# Finding the strain along [11-20] under uniaxial stress that gives PdTe2 (CdI2 type) a chosen Fermi velocity

The question here is at which strain along [11-20] under uniaxial stress the Fermi velocity of PdTe2 (CdI2 type) reaches 6.313 ×10⁵ m/s, to within 0.020 ×10⁵ m/s. We answer it with PBE calculations in VASP. Runs were not possible at arbitrary settings. We could use -4.5, -3, -1.5 and 0 % and no others.

A first run at -1.5 % returns 6.382 ×10⁵ m/s. The value is too high so far. Since one result says nothing about the direction, we try a second setting, 0 %, and obtain 6.321 ×10⁵ m/s. This result meets the target within the tolerance, so we stopped the search at this point.